For Co2NiPtSi4 (Pm), we search for the pressure that brings the volume per atom to 12.68 Å³, within 0.02 Å³. Each run uses PET-OMat-S in UPET 0.3.1. Only the settings 0, 1.5, 3, 4.5 and 6 GPa are available for a run, and the search stays within them.

We start at 0 GPa and obtain 12.77 Å³.

At this point the value is too high. The next run uses 1.5 GPa, because pressure lowers the volume per atom, and it gives 12.67 Å³.

This lies within the tolerance, so the search stops after two runs.